Matching a required maximum instantaneous d-shell moment within crystals that contain nitrogen

This entry searches 10 crystals that contain nitrogen for a maximum instantaneous d-shell moment of 1.79 μB within 0.02 μB, calculating one candidate at a time by PBEsol+DMFT in w2dynamics. The structures used here had been relaxed beforehand with r2SCAN, not with the method of the calculations themselves. The calculations assume a paramagnet at 600 K.

From earlier calculations, the candidates have the maximum lasting d-shell moments shown here.

| candidate | structure | max. lasting moment of a d shell (μB) |
|---|---|---|
| Nb3VN5 | Cm | 0.59 |
| Hf3VN4 | Pmmm | 2.07 |
| Ta2VWN4 | P3m1 | 0.10 |
| Sc2TiN3 | P-3m1 | 0.09 |
| HfNiN2 | I4_1/amd | 1.74 |
| V2InN | P6_3/mmc | 0.30 |
| Nb4CN2 | I-4m2 | 0.11 |
| Ti3AlN | Pm-3m | 0.20 |
| TiVN2 | P-3m1 | 0.92 |
| VZn2N3 | Cmc2_1 | 0.01 |

I choose candidates with the help of earlier results for crystals that contain nitrogen: in these, the maximum lasting d-shell moment and the maximum instantaneous d-shell moment mostly rise together, so a larger maximum lasting d-shell moment points to a larger maximum instantaneous d-shell moment.

For HfNiN2, the first candidate, the result is 1.83 μB.

Too high. I therefore pick TiVN2, whose maximum lasting d-shell moment is smaller at 0.92 μB, and obtain 1.98 μB.

With TiVN2 the value moved the wrong way, which shows that maximum lasting d-shell moment is not the only factor. I carry on. To bring the value down I take Nb3VN5, whose maximum lasting d-shell moment of 0.59 μB is smaller. It yields 1.80 μB.

So this is the crystal the search was meant to find.